Which of 12 crystals that contain oxygen has a volume per atom of 15.1 Å³, within 0.3 Å³? We calculated the volume per atom with PBEsol in the unnamed code, one candidate at a time.

Below, each candidate is listed together with its known mean atomic mass.

```
candidate	mean atomic mass (u)
AlCd2AgO4 (I-42m)	53.0
V6O7F5 (C2)	28.5
KZr2AlO6 (Amm2)	34.5
MgZnSi2O6 (R3)	24.2
Ca2TiPbO6 (I4/m)	43.1
CdO (P6_3/mmc)	64.2
Ir3SiO8 (Immm)	61.1
Zr2Hf2O (P4/mmm)	111.1
KBaTa2O6 (Fm-3m)	63.4
Ba2HfNbO6 (P4/mmm)	64.2
SrCd3O4 (Pm-3m)	61.1
Na6VWO8 (P2)	31.3
```

Earlier results establish a tendency within crystals that contain oxygen: those with a higher mean atomic mass mostly have a larger volume per atom. The candidates were chosen with this in mind.

The first candidate, Na6VWO8, gives a volume per atom of 11.6 Å³. As the result falls short of the target, we turned to a crystal with a higher mean atomic mass, namely Ir3SiO8 (61.1 u), which yields 9.9 Å³. The result for Ir3SiO8 runs counter to the rule of thumb, and the mean atomic mass therefore cannot be the only consideration. Since the result is too low, Zr2Hf2O, whose mean atomic mass is higher at 111.1 u, was calculated next, giving 17.9 Å³. Since the result is too high, CdO, whose mean atomic mass is lower at 64.2 u, was calculated next, giving 15.2 Å³. This agrees with the target of 15.1 Å³ within the tolerance, so this crystal is the one sought, identified after four runs.